## Finding the pressure that gives LaS (rock salt) a chosen mean nearest-neighbour distance

Calculations with PBEsol in VASP 6.6.1 seek the pressure at which the mean nearest-neighbour distance of LaS (rock salt) equals 2.8625 Å, within 0.0030 Å. The possible settings are 0, 2, 4 and 6 GPa. Values between them were not calculated.

The search starts at 0 GPa. This gives 2.9017 Å.

The result so far was too high. Since pressure usually brings the atoms closer together, the next run used 2 GPa. It gave 2.8814 Å.

By a linear estimate, the target lies at about 3.9 GPa. The run is made at 4 GPa, the nearest possible setting. It yields 2.8628 Å.

The value is within the tolerance of the target, so the search stopped.